Finding the biaxial strain in the (001) plane that gives BaSnO3 (cubic perovskite) the wanted mean nearest-neighbour distance

We want to find the biaxial strain in the (001) plane at which BaSnO3 (cubic perovskite) has a mean nearest-neighbour distance of 2.2296 Å, give or take 0.0020 Å. To find it, we run rev-vdW-DF2 in CP2K 2026.2. We can only run the calculation at a fixed set of settings, namely -3, -2, -1 and 0 %.

So first we try 0 %. That gives 2.2759 Å. The value so far is too high. We know that stretching a crystal usually moves its atoms apart, so the next setting should lie on the side that corrects this. That points to -2 %, which gives 2.2440 Å. A straight line through the last two results hits the target at roughly -2.9 %. The nearest setting to that is -3 %, which gives 2.2283 Å. This is close enough to the target of 2.2296 Å, and we can stop.